# Finding the biaxial strain in the (001) plane that gives Mo4Se3S5 (Pm) the wanted mean nearest-neighbour distance

At which biaxial strain in the (001) plane does the mean nearest-neighbour distance of Mo4Se3S5 (Pm) reach 2.404 Å, within 0.001 Å? I answer this question with PET-OMAD-S+D3(BJ) calculations in UPET 0.3.1. For this question, I am limited to -2.4, -1.6, -0.8 and 0 %.

I start with a run at 0 % and obtain 2.409 Å. My result is too high at this point. Since stretching a crystal usually moves its atoms apart, the next setting should be -0.8 %. It gives 2.404 Å. This result lies within the tolerance of the target value, so no further run is needed.